### Identification of a crystal with a target ionisation energy among films that contain oxygen

Among 14 films that contain oxygen, one is to be found whose ionisation energy equals 6.578 eV within a tolerance of 0.200 eV. The candidates are calculated one after another, with PBE+D4 in CP2K. Prior to these calculations, each crystal structure was relaxed with PBEsol. Earlier calculations provide the band gap for every candidate, as given in the following table.

| candidate | crystal structure | film | band gap (eV) |
|---|---|---|---|
| SiO2(100) | Pna2_1 | 5.1 Å | 6.8 |
| AlBiO3(11-20) | R3c | 5.4 Å | 2.3 |
| Ga2O3(100) | C2/m | 17.9 Å | 2.2 |
| Ca4P2O(100) | I4/mmm | 11.1 Å | 0.2 |
| KLaC2O6(010) | Cm | 5.2 Å | 4.2 |
| InCuO2(11-20) | P6_3/mmc | 5.0 Å | 0.2 |
| Ag2O(111) | Pn-3m | 5.4 Å | 0.7 |
| Li2HIO(001) | Pnma | 9.7 Å | 3.9 |
| CaSb2O6(11-20) | P-31m | 5.3 Å | 1.8 |
| SrO(001) | rock salt | 12.8 Å | 2.7 |
| ZnO(10-10) | wurtzite | 11.2 Å | 1.0 |
| Sr4Sb2O(100) | I4/mmm | 9.9 Å | 0.4 |
| Si2N2O(010) | Cmc2_1 | 11.0 Å | 3.1 |
| Cs2BrClO6(010) | Cm | 6.4 Å | 4.4 |

Earlier results for films that contain oxygen show that those with a larger band gap mostly have a higher ionisation energy. This is used to guide the choice of the next candidate.

The first candidate chosen is Li2HIO(001). Its ionisation energy is calculated as 5.756 eV.

The value lies below the target. A candidate with a larger band gap is therefore needed, and Cs2BrClO6(010), with 4.4 eV, is calculated, giving 6.405 eV.

The value of 6.405 eV for Cs2BrClO6(010) is close enough to the target, so no further candidates are calculated.